### Searching crystals that contain tellurium for a given longitudinal speed of sound

Out of 11 crystals that contain tellurium, which one has a longitudinal speed of sound of 3.19 km/s, within 0.06 km/s? We calculate longitudinal speed of sound one candidate at a time with PET-OMat-S in UPET.

What we do know up front is the mean atomic mass of every candidate:

```
candidate             mean atomic mass (u)
Ta3Te5Se (Cm)                        140.0
CdAg2SnTe3S (Cm)                     107.7
NiCuTe2 (R-3m)                        94.4
Mg3Zn3TeSe3S2 (P31m)                  58.1
MgHg5Te3Se3 (P3m1)                   137.2
Fe4TeS7 (R3)                          47.9
SnPbTe2 (P4/mmm)                     145.3
CdTe (rock salt)                     120.0
Zn3Te2Se (Imm2)                       88.4
Li2AlGaTe4 (Pc)                       77.6
In2GeTe (I-42d)                      107.5
```

Earlier results for crystals that contain tellurium show that those with a higher mean atomic mass mostly have a lower longitudinal speed of sound. We can use that to guide the choice.

We begin with In2GeTe and get a longitudinal speed of sound of 3.37 km/s.

The value being too high, the search turns to CdAg2SnTe3S, which has a higher mean atomic mass (107.7 u). Its calculated value is 3.14 km/s.

So this is the crystal we were looking for.